For LiAu2 (CdI2 type), the biaxial strain in the (0001) plane is sought at which the mean nearest-neighbour distance equals 2.6904 Å to within 0.0005 Å. The mean nearest-neighbour distance is calculated with PBEsol using the unnamed code. No settings other than 0, +1.2, +2.4 and +3.6 % could be computed in this series.

The series began at +3.6 %, with a result of 2.6957 Å. It is known that stretching a crystal usually moves its atoms apart. As the present value is too high, the search moved to +2.4 %, which gave 2.6919 Å. The target was approached but not reached. The next run was therefore made further along, at 0 %, and it gave 2.6847 Å. The runs at 0 % and +2.4 % fall on either side of the target. The next calculation, at +1.2 %, gave 2.6906 Å. The result at +1.2 %, 2.6906 Å, falls within the tolerance. The target of 2.6904 Å was thus met after four runs.